Target minimum direct gap in crystals that contain silicon: a candidate search

The search is for a crystal among 13 crystals that contain silicon whose minimum direct gap is 3.542 eV within 0.100 eV. Calculations with HSE06@PBE in GPAW are done for one candidate at a time. All structures were relaxed with PBE before these calculations were carried out.

Already known for each candidate is the mean atomic mass, as listed here:

| candidate | structure | mean atomic mass (u) |
|---|---|---|
| Si3PbC4 | P3m1 | 42.4 |
| SiAs2O7 | P6_3/m | 29.0 |
| ZnSiN2 | R-3m | 30.4 |
| SiC2 | P3m1 | 17.4 |
| Li2CdSiO4 | C222_1 | 27.3 |
| Mg2SiSnN4 | Pc | 31.4 |
| SiC3O8 | P3m1 | 16.0 |
| Si5PbC6 | P31m | 35.0 |
| Si9Ge5 | Cm | 44.0 |
| HfSi2O6 | C222 | 36.7 |
| Si4Ge | Cm | 37.0 |
| SiC2N4 | Cc | 15.4 |
| SiSnC2 | P-4m2 | 42.7 |

For crystals that contain silicon, earlier results show that a higher mean atomic mass mostly goes with a smaller minimum direct gap. This was used to guide the choice. SiC2 was calculated first and gives 4.051 eV. To bring the result down, Li2CdSiO4 was tried, having a higher mean atomic mass of 27.3 u. It gives 4.424 eV. Contrary to the rule of thumb, Li2CdSiO4 moved the result away from the target. Mean atomic mass alone does not decide the outcome, and the search goes on. To bring the result down, Si5PbC6 was tried, having a higher mean atomic mass of 35.0 u. It gives 3.490 eV. This is therefore the crystal that was being looked for, with the target of 3.542 eV met within tolerance.